### Tuning the minimum direct gap of MgZnO2 (P-4m2) through the pressure

For MgZnO2 (P-4m2), where does the minimum direct gap hit 4.07 eV, to within 0.01 eV, as we vary the pressure? We find out with G0W0@PBEsol in VASP. The starting point is a set of structures relaxed with PBEsol, a different method from the one behind these results. We're limited here, because the only settings available for a run are 0, 5, 10 and 15 GPa.

Our opening run at 0 GPa yields 3.78 eV. An extreme setting was tried first, and its value is too low. The search therefore moves to the remaining side, starting with 10 GPa, which yields 4.04 eV.

We're heading in the right direction, just not far enough yet. Going on to 15 GPa gives 4.07 eV. That result is within the tolerance, and the search ends.